Using SevenNet with SevenNet-l3i5, we change the pressure for Al6Co2Pt (P4/mmm) until its volume per atom lies within 0.04 Å³ of 15.30 Å³. Runs can be done only at 0, 2, 4, 6 and 8 GPa.

A first calculation at 0 GPa yields 15.74 Å³. The current result is too high. Because pressure lowers the volume per atom, the step goes to 4 GPa. It gives 15.29 Å³.

That meets the target 15.30 Å³ within the tolerance. Search complete after two runs. Between the runs, interpolation gives about 3.91 GPa for a value of exactly 15.30 Å³.